Among 14 crystals that contain titanium, I looked for one with a mean nearest-neighbour distance of 2.6120 Å (within 0.0200 Å), calculating candidates one by one with LDA in GPAW 26.7.0. Below, the candidates are listed with their mean atomic mass, known in advance.

| candidate | mean atomic mass (u) |
|---|---|
| TiFe (CsCl type) | 51.9 |
| TiAu (P4/nmm) | 122.4 |
| TiVSi4 (F222) | 35.2 |
| HfTiSi2 (Pmmm) | 70.6 |
| TiNi2Sn (Heusler) | 71.0 |
| TiTaCo5Ru (Pmm2) | 78.1 |
| TiCo2Bi (Heusler) | 93.7 |
| TiTa2N3 (P-6m2) | 75.3 |
| HfTiSi4 (C2/m) | 56.4 |
| TiS2 (Pa-3) | 37.3 |
| CaTiSO2 (P4/mmm) | 30.4 |
| CsTiF3 (cubic perovskite) | 47.6 |
| HfTi3Si4 (Pmmm) | 54.3 |
| SrCaTi2O6 (P4/mmm) | 31.9 |

As a guide, earlier results for crystals that contain titanium suggest that a higher mean atomic mass usually goes with a larger mean nearest-neighbour distance, and candidates are chosen on that basis.

The calculation for TiS2, the first candidate, gives 2.4160 Å. That is too low, so the next candidate should have a higher mean atomic mass: HfTiSi4, at 56.4 u. It gave 2.4907 Å. A linear estimate from the last two points places the target near a mean atomic mass of 87.4 u. The closest remaining candidate is TiCo2Bi, at 93.7 u, which yielded 2.6161 Å. That matches the target of 2.6120 Å, so this crystal is the one looked for.